My question here is simple: what biaxial strain in the (0001) plane brings the strain normal to the plane of CoCu (P3m1) to -0.46 %, give or take 0.06 %? To find out, I ran PBE calculations in VASP. I could only run the calculations at -1, -0.5, +0.5 and +1 %, so the answer has to come from those settings.

At -1 %, the result is 0.60 %. So far the value was too high. It is well established that a crystal that is stretched in a plane usually gets thinner across it, so the next setting to try was -0.5 %, and it gave 0.30 %. Fitting a straight line to the last two runs points to about +0.77 %. The nearest setting, +1 %, gives -0.60 %. Since -0.5 % and +1 % bracket the target, the next run is at +0.5 %, in between. It gives -0.30 %. In the end no setting did the job. +0.5 % and +1 % are neighbours in the range, and the target of -0.46 % lies between their results, but neither lands within the tolerance. The closer of the two is +1 %, with -0.60 %. A straight line between them would reach the target at about +0.77 %.